Biaxial strain in the (010) plane and the strain normal to the plane of ZnHgS2 (Cm)

Calculations with Stillinger-Weber in LAMMPS show at which biaxial strain in the (010) plane the strain normal to the plane of ZnHgS2 (Cm) comes to -1.18 %, within 0.10 %. The available settings are -1.5, -0.75, +0.75 and +1.5 %. No others can be used.

At -1.5 %, the first run yields 1.43 %. The current result is too high. Because a crystal that is stretched in a plane usually gets thinner across it, the search turned to -0.75 %, which gave 0.71 %. The last two runs define a straight line. It meets the target near +1.22 %. The nearest setting we can use is +1.5 %, which gives -1.45 %. The results at -0.75 % and +1.5 % lie on either side of the target. The next setting, +0.75 %, lies between them. It gives -0.71 %. Two neighbouring settings, +0.75 % and +1.5 %, bracket the target of -1.18 %. Their results both fall outside the tolerance. No other settings lie between them. The best is +1.5 %, with -1.45 %. Interpolating in a straight line gives about +1.23 %.